Tuning of the minimum optical phonon frequency of TiO2 (P4_2/mnm) by biaxial strain in the (001) plane

The biaxial strain in the (001) plane at which the minimum optical phonon frequency of TiO2 (P4_2/mnm) reaches 65.2 cm⁻¹ within 3.0 cm⁻¹ is sought. It is determined by r2SCAN calculations with the unnamed code. Results can be obtained at -1, -0.5, 0, +0.5 and +1 % and at no intermediate or additional settings.

At 0 %, a value of 77.8 cm⁻¹ is obtained.

The value is too high. To find which way to go, a run at +0.5 % is made, giving 67.3 cm⁻¹.

This is within the tolerance, and the search ends.